Suppose we need the uniaxial stress of SiC (R3m) to be 6.31 GPa, to within 0.70 GPa. At which strain along [11-20] under uniaxial stress does that happen? Calculations with PET-MAD-S 1.6 in UPET can tell us. Before you choose, check which settings are available. The calculations exist only for -1.6, -0.8, +0.8 and +1.6 %.

At −0.8 %, the first run comes out at −3.47 GPa.

So far the value is too low. Since more stretching needs more tensile stress, the next setting should lie on the side this points to, so we try +1.6 %. It gives 6.59 GPa. Since this lies within the tolerance, no further runs are needed.